Band gap of CdF2 (fluorite) as a function of pressure

For CdF2 (fluorite), I searched for the pressure that gives a band gap of 2.98 eV, within 0.01 eV. The runs used PBEsol in VASP. The settings available to me are 0, 3, 6, 9 and 12 GPa, and nothing in between.

The first run, at 12 GPa, gives 3.19 eV. Since the first run already used a setting at the end of the range, there was nowhere to go but back. Its value had been too high. I moved to 6 GPa. That run gives 3.05 eV.

Drawing a straight line through the last two points puts the target near 3.0 GPa. The nearest setting I can use is 3 GPa. It gives 2.98 eV. That result meets the target within the tolerance. No further runs are needed.